### Picking a crystal by formation energy from among crystals of three elements

We have 13 crystals of three elements, and we want the one whose formation energy comes to -2.30 eV/atom, give or take 0.10 eV/atom. Each candidate gets its own LDA calculation in SIESTA. Each candidate's mean nearest-neighbour distance is already known from earlier calculations, and the table collects them:

```
candidate         mean nearest-neighbour distance (Å)
InAu3Se2 (Pmmm)                                  2.62
Cu2Ag5Sn5 (P3m1)                                 2.81
Ba3SnO4 (I4/mmm)                                 2.37
BaBiO3 (C2/m)                                    2.26
CaSnO3 (R3m)                                     2.07
TiMoN2 (Pmm2)                                    2.12
WPbO4 (Pnna)                                     1.92
TiAl3N4 (Pm-3m)                                  2.04
GePb6C5 (P31m)                                   2.32
Zr2TeSe (Amm2)                                   2.76
CaMoO4 (I4_1/a)                                  1.88
CoPdSi2 (P2_1/m)                                 2.29
ScGaN2 (P4/mmm)                                  2.17
```

We can use a trend from earlier results: among crystals of three elements, the mean nearest-neighbour distance and the formation energy mostly rise together. So when the formation energy should be higher, we pick a candidate whose mean nearest-neighbour distance is larger.

First up is InAu3Se2, with a formation energy of 0.50 eV/atom. The result exceeds the target, so a smaller mean nearest-neighbour distance is needed. WPbO4 has 1.92 Å and gives -2.33 eV/atom. This result is close enough to -2.30 eV/atom, which makes it the crystal we were after.